**Finding a wanted maximum gap near the Fermi level among point defects in crystals that contain tin**

The task is to identify, from 14 point defects in crystals that contain tin, a crystal whose maximum gap near the Fermi level equals 0.20 eV within 0.05 eV. I proceed candidate by candidate, calculating the maximum gap near the Fermi level with r2SCAN in the unnamed plane-wave code. From earlier calculations, the distance to the site's neighbours of each candidate is already known. I list these values in the following table.

| candidate | crystal structure | defect | mean distance to neighbours (Å) |
|---|---|---|---|
| SiSn6O8 | F-43m | Ga-doped, cell of 30 atoms | 1.876 |
| SnPb2TeSe2 | Immm | Na-doped, cell of 30 atoms | 3.111 |
| Si4SnC5 | I-4m2 | Sb-doped, cell of 50 atoms | 2.093 |
| Cd2SnO4 | Pbam | Ag-doped, cell of 28 atoms | 2.380 |
| Cu2ZnSnSe4 | I-4 | Hf-doped, cell of 32 atoms | 2.536 |
| IrSnSe | P2_1/c | Bi-doped, cell of 36 atoms | 2.725 |
| Sn4Se7S | – | Sb-doped, sheet, cell of 36 atoms | 2.924 |
| Si5Ge4Sn | Imm2 | Sb-doped, cell of 50 atoms | 2.632 |
| HfSnO4 | P-42_1m | In-doped, cell of 24 atoms | 2.151 |
| MgScGaSnN4 | Pm | S-doped, cell of 32 atoms | 2.441 |
| Si5SnC6 | P3m1 | P-doped, cell of 48 atoms | 2.185 |
| Ga4SnSb2Te | I-42m | Al-doped, cell of 32 atoms | 2.677 |
| ZnSnAs2 | I-42d | Cu-doped, cell of 32 atoms | 2.377 |
| Cd3Cu2Sn3O8 | C2 | Al-doped, cell of 32 atoms | 1.798 |

For point defects in crystals that contain tin, previous results indicate that the maximum gap near the Fermi level is mostly smaller when the distance to the site's neighbours is larger. This tells me which candidate to take next. The first candidate is P-doped Si5SnC6, with a maximum gap near the Fermi level of 0.42 eV. This is too high, so I turned to a crystal with a larger distance to the site's neighbours: Cu-doped ZnSnAs2, whose distance to the site's neighbours is 2.377 Å. It gives 0.21 eV. That matches the target of 0.20 eV, and the search among the crystals is complete.